**Setting the density of InN (wurtzite) by means of biaxial strain in the (0001) plane**

The task is to find the biaxial strain in the (0001) plane at which the density of InN (wurtzite) reaches 7.075 g/cm³, within 0.010 g/cm³. Calculations with PBEsol in GPAW 26.7.0 answer this. Calculations are available only at -2.25, -1.5, -0.75 and 0 %.

The first run is at 0 %. It gives 6.940 g/cm³. A result that is too low calls for a change of setting. The change is chosen because stretching a crystal usually lowers its density. -0.75 % is taken next. It yields 7.004 g/cm³.

The straight line through the last two points gives -1.58 %. The nearest possible setting is -1.5 %. There the value is 7.070 g/cm³. This value is close enough to the target. The search is complete.